### Matching of a target density of states near the Fermi level within a set of crystals of space group Pmm2 that contain gold

Calculations with PBE in Quantum ESPRESSO are used to find, among 8 crystals of space group Pmm2 that contain gold, a crystal whose density of states near the Fermi level equals 0.89 states/eV per atom to within 0.02 states/eV per atom. Only one candidate is calculated at a time. The table below summarizes the mean atomic mass of each candidate, which does not need to be calculated.

| candidate | mean atomic mass (u) |
|---|---|
| InAuPdPt | 153.3 |
| ZnFeNiAu | 94.2 |
| FeCoCuAu | 93.8 |
| In3Au4Sn | 156.4 |
| Au5PdSn2 | 166.1 |
| MnCo2Au | 92.4 |
| In2Au2SbAs2P | 115.8 |
| In3Au3Sb2 | 147.4 |

The choice of the next candidate was guided by earlier results for crystals of space group Pmm2 that contain gold, according to which the density of states near the Fermi level mostly falls as the mean atomic mass rises.

1. A first calculation is performed for MnCo2Au and yields a density of states near the Fermi level of 0.92 states/eV per atom.
2. A crystal with a higher mean atomic mass is required because the result lies above the target. ZnFeNiAu, with a mean atomic mass of 94.2 u, is calculated next and gives 0.89 states/eV per atom.

This crystal is thus the one sought, and no further candidates were calculated. In total, two runs were made.